In this part we want to find the pressure at which the mean nearest-neighbour distance of Nb4MoN5 (R-3m) reaches 2.165 Å, within 0.002 Å. To answer this we ran calculations with PBEsol in the unnamed code. The calculations could be done at 0, 5, 10 and 20 GPa only.

We started at 0 GPa and got 2.175 Å. So far the value is too high. We know that pressure usually brings the atoms closer together, so the next step was 5 GPa, which gave 2.165 Å. This meets the target of 2.165 Å within the tolerance, which ends the search.